We are looking for a minimum direct gap of 1.582 eV, within 0.020 eV, among 8 crystals of space group Pmm2 that contain nitrogen. The minimum direct gap is calculated for one crystal at a time, with PBE+D3(BJ) in the unnamed plane-wave code.

The table below lists the mean nearest-neighbour distance of each candidate, known from earlier calculations.

| candidate | mean nearest-neighbour distance (Å) |
|---|---|
| GaB3P2N2 | 1.61 |
| AlB3PN3 | 1.55 |
| Al2B2AsN3 | 1.69 |
| GaB3AsN3 | 1.56 |
| AlB3P2N2 | 1.60 |
| AlB3AsN3 | 1.56 |
| InB3P2N2 | 1.64 |
| Ti2BrN2Cl | 2.17 |

This trend holds for crystals of space group Pmm2 that contain nitrogen in earlier results: a larger mean nearest-neighbour distance mostly comes with a smaller minimum direct gap. It helps us decide which candidate to try.

Starting with AlB3P2N2, we get 1.197 eV. Since the result is too low, AlB3PN3 comes next. Its mean nearest-neighbour distance of 1.55 Å is smaller. The calculation gives 1.575 eV. This crystal fits the target, and the search is done.